Searching crystals of space group P4/nmm that contain selenium for a set density

Among 8 crystals of space group P4/nmm that contain selenium, the aim was a density of 7.119 g/cm³ to within 0.200 g/cm³. Each candidate was calculated in turn with r2SCAN in GPAW.

For guidance, the mean atomic mass was already available for every candidate, as listed.

\begin{tabular}{lr}
\hline
candidate & mean atomic mass (u) \\
\hline
Pb2SeS & 131 \\
HfSiSe & 95 \\
NaAgSe & 70 \\
NaCuSe & 55 \\
CsNaSe & 78 \\
KLiSe & 42 \\
CsRbSe & 99 \\
KNaSe & 47 \\
\hline
\end{tabular}

For crystals of space group P4/nmm that contain selenium, a higher mean atomic mass had mostly come with a higher density in earlier results, so the search followed that trend. The search began with KNaSe, at 2.485 g/cm³. This was too low, so the next candidate had a higher mean atomic mass: HfSiSe, at 95 u. It gave 8.721 g/cm³. A linear estimate from the last two results gave a mean atomic mass of about 83 u. The closest remaining candidate was CsNaSe (78 u), which gave 3.847 g/cm³. The search closed after three runs without a result. Judged by the values obtained and the rule guiding the search, the mean atomic mass sought lay between 78 u and 95 u. None of the candidates not yet computed fell within those limits. The closest value was 8.721 g/cm³, for HfSiSe.